The aim of this search is the biaxial strain in the (0001) plane that brings the density of WMoSe4 (P-6m2) to 7.686 g/cm³ within 0.020 g/cm³. All runs use r2SCAN+rVV10 in VASP. My runs are restricted to 0, +1.2, +2.4 and +3.6 %.

At 0 % I get 7.967 g/cm³.

The value so far was too high. Since stretching a crystal usually lowers its density, I moved to +2.4 %, on the side this points to, and obtained 7.678 g/cm³. This result lies within the tolerance, and I ended the search at this point.